## GaInAs2 (P3m1): adjusting the biaxial strain in the (0001) plane to match a given maximum zone-centre phonon frequency without LO shift

Here is a search problem. For GaInAs2 (P3m1), at which biaxial strain in the (0001) plane does the maximum zone-centre phonon frequency without LO shift come to 251.0 cm⁻¹ within 0.5 cm⁻¹? The runs use GFN1-xTB in tblite 0.8.0. Only the settings -1.6, -0.8, 0, +0.8 and +1.6 % are open to us, so we work with these.

Our first try is at −0.8 %, and it comes out at 256.4 cm⁻¹. That is too high. From one run we cannot tell which way to go, so we try 0 % next. It gives 253.6 cm⁻¹. A linear estimate from the last two runs puts the target at roughly +0.74 %. The nearest setting we can use is +0.8 %, which gives 251.0 cm⁻¹. That is within the tolerance of the target, so no further runs are needed.